Calculations with PBEsol in SIESTA determine at which biaxial strain in the (001) plane the effective hole mass of HfTiO4 (Cmmm) reaches 1.968 mₑ within 0.020 mₑ. The accessible settings are limited to -1.6, -0.8, 0, +0.8 and +1.6 %.

The first run, at +1.6 %, gives 2.309 mₑ.

The first run, at the limit of the available settings, gave too high a value. Only the settings on one side are left, and +0.8 % is tried next: 2.101 mₑ.

A straight line through the last two runs reaches the target at about +0.29 %. The nearest available setting, 0 %, gives 1.980 mₑ.

The result matches the target of 1.968 mₑ within tolerance, and no further runs are needed.